Which of 8 bismuth vacancies has a defect formation energy of 2.1 eV, within 0.2 eV? To find out, the defect formation energy was calculated for one candidate after another with PBEsol in the unnamed plane-wave code. For each of the candidates, the outward shift of the neighbours is known from previous calculations. These values are given below.

```
candidate	crystal structure	defect	mean outward shift of neighbours (Å)
Bi2SO2	I4/mmm	Bi vacancy, cell of 24 atoms	0.12
IrBiO4	C2/c	Bi vacancy, cell of 35 atoms	-0.02
NaTi2BiO6	R3	Bi vacancy, cell of 39 atoms	0.11
YBi	rock salt	Bi vacancy, cell of 31 atoms	0.01
PtBi	NiAs type	Bi vacancy, cell of 47 atoms	0.03
Ge2BiSbTe5	Cm	Bi vacancy, cell of 35 atoms	-0.02
PtBi2	Pa-3	Bi vacancy, cell of 23 atoms	-0.07
SnBi	Imm2	Bi vacancy, +2.4% biaxial strain in the (100) plane, cell of 31 atoms	-0.21
```

In earlier results for bismuth vacancies, the outward shift of the neighbours and the defect formation energy mostly rise together, with a larger outward shift of the neighbours going with a higher defect formation energy, and this guided the choice.

The search started with the Bi vacancy in Bi2SO2, giving a defect formation energy of 4.9 eV. Since the result is too high, I moved to the Bi vacancy in IrBiO4, whose outward shift of the neighbours is smaller at -0.02 Å, and this gives 4.5 eV. The value is above the target, so the next candidate has a smaller outward shift of the neighbours. This is the Bi vacancy in SnBi (-0.21 Å), which gives 0.8 eV. As this is too low, a crystal with a larger outward shift of the neighbours was needed, and the Bi vacancy in PtBi2, at -0.07 Å, gives 2.2 eV. The result is within the tolerance of the target, which means this is the crystal being looked for. The search took four runs.